Adjusting strain along [0001] under uniaxial stress in Mo2Te3Se (P3m1) until the transverse strain matches the target

I want to find the strain along [0001] under uniaxial stress at which the transverse strain of Mo2Te3Se (P3m1) reaches -0.100 %, within 0.010 %, using rev-vdW-DF2 calculations in VASP 6.6.1. I can only run the calculations at -1.6, -0.8, +0.8 and +1.6 %.

The first run, at -0.8 %, gives 0.062 %. The current value is too high, and a crystal that is stretched in one direction usually shrinks across it. That points me to +0.8 %, which came out at -0.053 %. The linear estimate from the last two runs is about +1.45 %. I used +1.6 %, the closest setting, and got -0.101 %. That matches -0.100 % within tolerance. Done.